Which of 9 single layers reaches a minimum direct gap of 0.825 eV, within 0.060 eV? We answer by computing candidates in turn with PBE+D3(BJ) in VASP. Earlier calculations give the mean nearest-neighbour distance of each candidate, as listed below.

```json
[
  {"candidate": "PdPtS4", "mean nearest-neighbour distance (Å)": 2.386},
  {"candidate": "Sb4AsTe4Br", "mean nearest-neighbour distance (Å)": 2.906},
  {"candidate": "In8Te2Se5S", "mean nearest-neighbour distance (Å)": 2.665},
  {"candidate": "HfO2", "mean nearest-neighbour distance (Å)": 2.101},
  {"candidate": "AgBiAsCl", "mean nearest-neighbour distance (Å)": 2.676},
  {"candidate": "Bi2SbAsTe5Se", "mean nearest-neighbour distance (Å)": 2.944},
  {"candidate": "Hf2IBrN2", "mean nearest-neighbour distance (Å)": 2.416},
  {"candidate": "Bi3SbTe5Se", "mean nearest-neighbour distance (Å)": 3.005},
  {"candidate": "ZrTiSn2S8", "mean nearest-neighbour distance (Å)": 2.477}
]
```

In earlier results for single layers, a larger mean nearest-neighbour distance usually accompanies a smaller minimum direct gap. Candidates are chosen with this in mind.

We start with ZrTiSn2S8, which gives 0.974 eV.

The value lies above the target, so we move to a larger mean nearest-neighbour distance. In8Te2Se5S has 2.665 Å and gives 1.509 eV.

Contrary to the trend, In8Te2Se5S takes us further from the target. This shows that the mean nearest-neighbour distance does not decide everything. We continue. Since the value is above the target, we try Sb4AsTe4Br, with a larger mean nearest-neighbour distance of 2.906 Å. This gives 0.867 eV.

This crystal is therefore the one sought, and the search ends.